Among 9 crystals that contain sulfur, one with a density of 4.91 g/cm³, within 0.10 g/cm³, was sought. Each candidate was calculated in turn with PET-OMat-S+D3(BJ) in UPET. The mean atomic mass of every candidate was already known and is listed below.

| candidate | mean atomic mass (u) |
|---|---|
| HfSnS4 (P-3m1) | 70.9 |
| CdSnS2 (R3m) | 73.8 |
| Hf2Se3S (Cm) | 104.3 |
| Ga4In2Se3S3 (Cm) | 70.1 |
| AlAgSeS (I2_12_12_1) | 61.5 |
| W2Se3S (Pmc2_1) | 106.1 |
| Ga6In6TeSe5S6 (P31m) | 75.9 |
| HfSn3S8 (C2/m) | 65.9 |
| SbAsS2I2 (Pmc2_1) | 85.8 |

In earlier results for crystals that contain sulfur, those with a higher mean atomic mass mostly also had a higher density, and this trend guided the search.

First, W2Se3S was calculated, giving 9.08 g/cm³.

To bring the value down, a lower mean atomic mass was needed. AlAgSeS, with a mean atomic mass of 61.5 u, came next and gave 4.56 g/cm³.

The straight line through the two latest results met the target at a mean atomic mass of about 65.0 u, and HfSn3S8, at 65.9 u, was the nearest candidate left. It gave 4.88 g/cm³.

The search ended here, since this crystal was the one being looked for.